A crystal with a formation energy of -0.243 eV/atom, within 0.020 eV/atom, is sought among 10 crystals that contain aluminium. One candidate at a time is calculated with PBEsol in CP2K. The table below gives the volume per atom of each candidate. All values come from earlier calculations.

```
candidate      structure  volume per atom (Å³)
AlGaInN3            Pmm2                 12.47
AlNi4Ge3           Im-3m                 12.50
TaAlRu2           P4/mmm                 14.48
Hf3AlC              Cmcm                 17.08
InAlSb2            P-4m2                 32.68
Al4NiCuRhRu         Pmm2                 12.92
Al2Ga2PN3             Pm                 13.06
Sc3Al2N5            C2/m                 10.20
LuAl2        cubic Laves                 18.92
Al2CoRu          Heusler                 12.42
```

We rely on a trend found in earlier results for crystals that contain aluminium. A larger volume per atom there mostly comes with a higher formation energy. This trend informs which candidate to try.

The first calculation, for Al2Ga2PN3, gives -0.697 eV/atom. The result is below the target. A larger volume per atom is chosen next: LuAl2, with 18.92 Å³, which gives -0.498 eV/atom. The value lies below the target. The next choice is InAlSb2, with a larger volume per atom of 32.68 Å³. It gives -0.069 eV/atom. The search ended without a match after three runs. Based on the results so far and the search rule, the sought crystal should have a volume per atom between 18.92 Å³ and 32.68 Å³. None of the untried candidates falls in this range. The closest result was that of InAlSb2, with -0.069 eV/atom.